Among 13 crystals of the WC type, which one reaches a Fermi velocity of 6.0 ×10⁵ m/s, within 0.1 ×10⁵ m/s? We calculate the Fermi velocity with SCAN in VASP, candidate by candidate. Structure relaxation was done separately, with PBEsol.

Each candidate's mean atomic mass is known in advance, as follows:

| candidate | mean atomic mass (u) |
|---|---|
| FePt | 125.5 |
| FeCo | 57.4 |
| TiCo | 53.4 |
| NbAs | 83.9 |
| CdCo | 85.7 |
| MnCo | 56.9 |
| FePd | 81.1 |
| CoCu | 61.2 |
| IrRu | 146.6 |
| FeNi | 57.3 |
| TiNi | 53.3 |
| NbP | 61.9 |
| CoAg | 83.4 |

Among crystals of the WC type, a higher mean atomic mass mostly goes with a higher Fermi velocity. Earlier results show this. It guides which candidate to try next.

The search begins with TiNi, which gives 2.2 ×10⁵ m/s. The last result is too low. So the next candidate has a higher mean atomic mass: IrRu, at 146.6 u. It gives 6.0 ×10⁵ m/s. This crystal is the one sought. The search took two runs.